For TaSO (Pmn2_1), the pressure was sought at which the lattice parameter c equalled 5.1625 Å to within 0.0090 Å. All runs used PBEsol in GPAW. Only the settings 0, 1.5, 3 and 6 GPa were available for runs.

A first calculation at 0 GPa returned 5.2425 Å.

It was known that pressure usually shortens the lattice parameters. As the current value was too high, the search moved to 1.5 GPa, which gave 5.1871 Å.

The last step went the right way but not far enough, so the next run was at 3 GPa. It gave 5.1421 Å.

The search ended without a match. 1.5 GPa and 3 GPa were adjacent settings whose results bracketed 5.1625 Å, yet both fell outside the tolerance. 3 GPa came closest at 5.1421 Å, and a straight line between the two results reached the target at roughly 2.3 GPa.